# Selecting among crystals of four elements by maximum zone-centre phonon frequency without LO shift

The search looks among 12 crystals of four elements for one with a maximum zone-centre phonon frequency without LO shift of 357 cm⁻¹, within 20 cm⁻¹. Candidates are calculated one by one with PET-OMat-S in UPET. Below is the volume per atom of each candidate, taken from earlier calculations.

```
candidate    structure  volume per atom (Å³)
MnGaPtOs         F-43m                14.355
ZrMn6Al3As3      P-6m2                14.227
ZnAg2SiSe4         I-4                24.905
HfWMoC2            R3m                12.722
Ca2ZnGe3H2          Pm                17.823
ZnCu2PbSe4         I-4                24.607
BaZrPI             R3m                29.641
ScZrMnCo          P4mm                16.017
Hf4Mo3C3N4        I4mm                11.342
TaCo2Ru2W         Imm2                13.816
BaMgTa2N4        I-4m2                13.701
AlNi4CuSe8       F-43m                19.076
```

Earlier results for crystals of four elements show that those with a larger volume per atom mostly have a lower maximum zone-centre phonon frequency without LO shift. This trend guided the choice of candidates.

First, BaMgTa2N4 is calculated: 642 cm⁻¹. The target lies below this value, so Ca2ZnGe3H2, at a larger volume per atom of 17.823 Å³, is calculated next: 1242 cm⁻¹. Contrary to the rule, Ca2ZnGe3H2 leads away from the target. The volume per atom alone does not decide the outcome, and the search continues. Since the value is above the target, BaZrPI is chosen for its larger volume per atom of 29.641 Å³. Its result is 306 cm⁻¹. Since the value is below the target, ZnAg2SiSe4 is chosen for its smaller volume per atom of 24.905 Å³. Its result is 374 cm⁻¹. The search ends with this crystal, which meets the target of 357 cm⁻¹ after four runs.